Using PW91 in VASP 6.6.1, we will calculate the mean nearest-neighbour distance of 13 crystals that contain oxygen one by one until we find one at 2.142 Å, allowing a deviation of 0.020 Å. Before starting, here is the mean atomic mass of each candidate, which is already known.

| candidate | structure | mean atomic mass (u) |
|---|---|---|
| MoS2O9 | Cmmm | 25 |
| SrCaTiSnO6 | Pmmm | 39 |
| PbZrO3 | Amm2 | 69 |
| LaYO3 | P3m1 | 55 |
| Ga3InO6 | R3 | 42 |
| BaCaHf2O6 | P4/mmm | 63 |
| Ba2ZrHfO6 | Fm-3m | 64 |
| KCuO | half-Heusler | 40 |
| VMnCr4O8 | F-43m | 32 |
| CaRuO3 | cubic perovskite | 38 |
| K2ZnS2O6 | R-3m | 28 |
| Y2TiGeO6 | R32 | 39 |
| BaCaRu2O6 | Fm-3m | 48 |

Since earlier results for crystals that contain oxygen show that a higher mean atomic mass mostly comes with a larger mean nearest-neighbour distance, the mean atomic mass gives us a hint about where to look.

First on the list is Y2TiGeO6, which gives a mean nearest-neighbour distance of 2.004 Å. That falls short, so the next candidate is Ga3InO6, with a higher mean atomic mass of 42 u. Its result is 1.976 Å. This time the rule of thumb did not hold: Ga3InO6 took us further from the target. Clearly the mean atomic mass is not the only factor, so we go on. Because the result is too low, we choose LaYO3, whose mean atomic mass of 55 u is higher. Its result is 2.332 Å. From the last two results, a linear estimate points to a mean atomic mass of roughly 48 u. We try BaCaRu2O6, whose mean atomic mass of 48 u is nearest, and obtain 2.152 Å. This is the crystal we were looking for, so the search is finished.